# Finding a crystal with a chosen mean nearest-neighbour distance among crystals that contain indium

Calculations with SevenNet-0 in SevenNet, one candidate at a time, are used to find which of 10 crystals that contain indium has a mean nearest-neighbour distance of 2.5852 Å, within 0.0200 Å.

The mean atomic mass is already known for every candidate, as listed below.

```
candidate            structure  mean atomic mass (u)
AlInO3        cubic perovskite                    38
ScAl2InO6               P2_1/c                    31
Zr2InAuO6                 Pmm2                    59
In3Ni8Bi                 P-6m2                    85
Al2InN3                   C2/m                    35
Ga3InO6                     Pc                    42
LuGaIn2                 P4/mmm                   119
YAl4Ga4InN10                Pm                    37
Sc2AlInO6                P-6m2                    33
YScInN3                   P3m1                    48
```

Earlier calculations on crystals that contain indium show that the mean nearest-neighbour distance mostly increases with the mean atomic mass. This rule, which we apply only to crystals that contain indium, guides the choice.

Starting with Sc2AlInO6, we find a mean nearest-neighbour distance of 2.0160 Å. Too low. We therefore choose In3Ni8Bi, whose mean atomic mass is higher (85 u), and find 2.5446 Å. The result is below the target. The next candidate should have a higher mean atomic mass, so we take LuGaIn2 (119 u) and obtain 3.1697 Å. At this point the search stops without a match. From the results so far and the rule that guided the search, the crystal we want should have a mean atomic mass between 85 u and 119 u, yet none of the untried candidates falls in that range. The closest result came from In3Ni8Bi, with 2.5446 Å.